**The pressure needed for a given lattice parameter a of RbPbCl3 (cubic perovskite)**

For RbPbCl3 (cubic perovskite), the task is to find the pressure at which the lattice parameter a comes to 5.6951 Å, give or take 0.0080 Å. The runs were done with PET-OMat-S in UPET. Keep in mind that we can only run the calculations at 0, 0.5, 1 and 2 GPa, so the answer has to be one of those settings.

I started at 0 GPa, which gives 5.7102 Å. The current result is too high, and pressure usually shortens the lattice parameters. Putting those two together, the next setting to try was 1 GPa. It gave 5.6303 Å.

Now the target is caught between 0 GPa and 1 GPa, so 0.5 GPa comes next. It gives 5.6680 Å. Between 0 GPa and 0.5 GPa there is no setting left to try, and neither result is within the tolerance of the target. The target, 5.6951 Å, lies between them. The nearest result is that of 0 GPa, 5.7102 Å, and a linear interpolation puts the crossing at about 0.18 GPa.